Setting the volume per atom of CdHgTeSe (P3m1) through the biaxial strain in the (0001) plane

For CdHgTeSe (P3m1), find the biaxial strain in the (0001) plane that gives a volume per atom of 32.01 Å³, within 0.06 Å³. Method PBE+D3(BJ), program CP2K. Only -3, -2, -1 and 0 % are available as settings.

The first setting, 0 %, gives 32.42 Å³.

Stretching a crystal usually gives it more volume. With the value too high, this points to -2 %, which gives 31.66 Å³.

The last two points, joined by a straight line, give about -1.1 %. Closest available is -1 %, giving 32.04 Å³.

That meets the target of 32.01 Å³ within tolerance after three runs. Search complete.

All runs above are tabulated here in order of execution.

\begin{tabular}{lr}
\hline
strain (\%) & volume per atom (Å³) \\
\hline
0 & 32.42 \\
-2 & 31.66 \\
-1 & 32.04 \\
\hline
\end{tabular}